This search goes through 8 crystals that contain hafnium to find one with a Young's modulus of 243.1 GPa within 8.0 GPa. The calculations use PBE in VASP 6.6.1, one crystal at a time.

For each candidate, the volume per atom is already known from previous calculations. The values are:

```
candidate         structure  volume per atom (Å³)
HfSe2                 I-42d                  35.6
CaHfO3     cubic perovskite                  13.8
HfO2               fluorite                  10.9
Hf3PtS8                R-3m                  22.3
Sr2HfGeO6             Fm-3m                  12.7
BaSrHf2O6              Cmmm                  14.5
HfRu              CsCl type                  17.0
HfAg3            Cu3Au type                  19.0
```

The choice of candidates is guided by earlier results for crystals that contain hafnium, in which a larger volume per atom mostly came with a lower Young's modulus. Starting with HfO2, we obtain a Young's modulus of 295.0 GPa. The result lies above the target. We therefore move to a larger volume per atom and calculate BaSrHf2O6 (14.5 Å³), which yields 241.4 GPa. This crystal therefore meets the requirement, which completes the search.